The share of Cs replaced by K at which CsCl (CsCl type) reaches a chosen density

The task is to find the share of Cs replaced by K at which CsCl (CsCl type) has a density of 3.522 g/cm³, to within 0.090 g/cm³. The density is calculated with LDA in VASP 6.6.1. Runs are possible at 0, 25, 50, 75 and 100 % and at no other setting.

The search begins with a run at 100 %, which gives 2.566 g/cm³.

Next comes 75 %, which gives 3.066 g/cm³. It is chosen because the first run, made at the extreme setting, gave a value that was too low, so only settings on the opposite side are left to try.

The linear estimate from the last two runs is about 52 %. The closest setting we can use is 50 %, and there the result is 3.541 g/cm³.

This is within the tolerance of the target, so the search ends here.